The aim is to find the biaxial strain in the (0001) plane at which Mg2ZnO3 (P-3m1) attains a band gap of 3.74 eV (tolerance 0.02 eV). Calculations with r2SCAN+D4 in the unnamed code are used to answer this. The admissible settings are limited to -2.4, -1.2, 0, +1.2 and +2.4 %.

The run at 0 % returns 3.84 eV. The first value lies above the target. To determine which way to proceed, a second calculation is made at −2.4 %, giving 4.01 eV. From the last two runs, a linear estimate puts the target at approximately +1.4 %. The nearest setting that can be used is +1.2 %, which gives 3.74 eV. The target is thereby reached within the tolerance, which ends the search after a total of three runs.

The runs described above are collected in the table that follows, ordered as they were performed.

\begin{tabular}{lr}
\hline
strain (\%) & band gap (eV) \\
\hline
0 & 3.84 \\
-2.4 & 4.01 \\
1.2 & 3.74 \\
\hline
\end{tabular}